The search varies the biaxial strain in the (001) plane until the band gap of CdTe (zinc blende) matches 0.54 eV within 0.01 eV, using PBEsol in Quantum ESPRESSO. Only the settings 0, +1.2, +2.4 and +3.6 % are available for this search.

The first run, at +2.4 %, gives 0.46 eV. That falls short of the target. To learn which way to go, a second run at +1.2 % follows and returns 0.54 eV. The value falls within the tolerance of the target, which ends the search.